Finding a crystal with a given longitudinal speed of sound among crystals of three elements

We want a crystal with a longitudinal speed of sound of 5.002 km/s, to within 0.200 km/s, from a list of 15 crystals of three elements. The calculations, with SevenNet-0 in SevenNet, go one candidate at a time. For each of the candidates, the volume per atom is known from previous calculations:

```
candidate              volume per atom (Å³)
VNiSi (half-Heusler)                   13.6
KInRh (half-Heusler)                   26.5
YAlO3 (P3m1)                           12.8
AlInO3 (R3)                            11.2
MgHgBi (half-Heusler)                  28.8
Al2CuAg (R3m)                          15.4
GdPtBi (P4_2/mmc)                      26.7
CaNb2O6 (Fm-3m)                        14.1
AlB4N5 (R3m)                            6.8
Nb2CO (Imm2)                           11.5
Zr3TiSe8 (Amm2)                        30.5
Hf5NbN6 (C2/m)                         11.6
VCrB2 (P-1)                             8.7
MnFeNi (Cm)                            10.6
Ca6SnO8 (Fm-3m)                        14.8
```

Earlier results for crystals of three elements show that those with a larger volume per atom mostly have a lower longitudinal speed of sound. This trend guides the choice among the candidates. We start with CaNb2O6. Its longitudinal speed of sound is 8.585 km/s. The result is above the target. Turning to a crystal with a larger volume per atom, we pick GdPtBi (26.7 Å³) and get 3.199 km/s. Since the value falls short, the search moves to KInRh, whose volume per atom of 26.5 Å³ is smaller. It gives 3.494 km/s. To bring the value up toward the target, we take Al2CuAg, with a smaller volume per atom of 15.4 Å³. Its result is 4.928 km/s. This is close enough to the target of 5.002 km/s, so this crystal is the one the search was looking for, found after four runs.